Among 14 crystals of space group P4mm, I'm looking for one whose mean nearest-neighbour distance comes to 2.0219 Å, within 0.0400 Å. Method: rev-vdW-DF2 in VASP 6.6.1, one candidate per run. Known mean atomic mass for all candidates:

| candidate | mean atomic mass (u) |
|---|---|
| MgZrO3 | 33 |
| Zn2Cu3Ge3O8 | 42 |
| CdGeO2 | 54 |
| MgCu3O4 | 35 |
| Cd3SnTe2Se2 | 109 |
| Ni2SeS | 57 |
| Ni2Ir2SiGe | 100 |
| Fe2PCl | 45 |
| ZnCdPb2O4 | 82 |
| CdSnBr2O2 | 70 |
| MgPb3O4 | 89 |
| CdCu2PbS4 | 72 |
| Cd2TeSe | 108 |
| MgTiSe3 | 62 |

Earlier results for crystals of space group P4mm show that those with a higher mean atomic mass mostly have a larger mean nearest-neighbour distance as well. That guides which candidate to try.

I started with CdCu2PbS4, which gives a mean nearest-neighbour distance of 2.4548 Å. That's too high, so next is a crystal with a lower mean atomic mass: MgCu3O4, at 35 u. It gives 1.9515 Å. A linear estimate from the two most recent results suggests a mean atomic mass of approximately 40 u. The nearest remaining candidate is Zn2Cu3Ge3O8, with 42 u, which yields 1.9900 Å. So this crystal is the one, and no further candidates need checking.